Find the biaxial strain in the (11-20) plane for which the minimum direct gap of Al2GaAs3 (P3m1) equals 1.438 eV, within 0.020 eV. The calculations use r2SCAN and run in VASP. The atomic positions and cells had already been relaxed with PBEsol. Calculations are available only at 0, +0.8, +1.6 and +2.4 %.

The first run is at 0 %. It gives 1.553 eV.

Since the first run sits at the end of the range and gives a value that is too high, only one direction is open. We try +0.8 %. This gives 1.440 eV. This value is close enough to the target of 1.438 eV. The search stops here.